The aim is to find the thickness of a film with (11-20) faces that gives Al2InN3 (P3m1) an electron affinity of 4.21 eV, within 0.01 eV. This is worked out with a series of calculations using PBE in Quantum ESPRESSO. The possible settings are 4.9, 6.5, 8.1 and 9.8 Å. Runs at other values are not an option.

The search opens at 8.1 Å, with a result of 4.10 eV.

The value is below the target, and it is not yet clear which way the setting should change. At 6.5 Å the result is 4.11 eV.

That was a step the right way, but not a big enough one. At 4.9 Å, further along, the result is 4.21 eV.

This is close enough to the target of 4.21 eV, and the search stops.